We want to find the strain along [001] under uniaxial stress at which W2Mo2SeS7 (Cm) has a density of 6.572 g/cm³, give or take 0.004 g/cm³. The runs use MACE-MPA-0+D3(BJ) in MACE 0.3.16. The set of settings that can be run is fixed to -1, -0.5, 0, +0.5 and +1 %.

At 0 %, the first calculation comes out at 6.551 g/cm³. We know that stretching a crystal usually lowers its density. With the current value too low, the workflow steps to -0.5 % and obtains 6.572 g/cm³. Since the value is within the tolerance, the workflow stops at this point.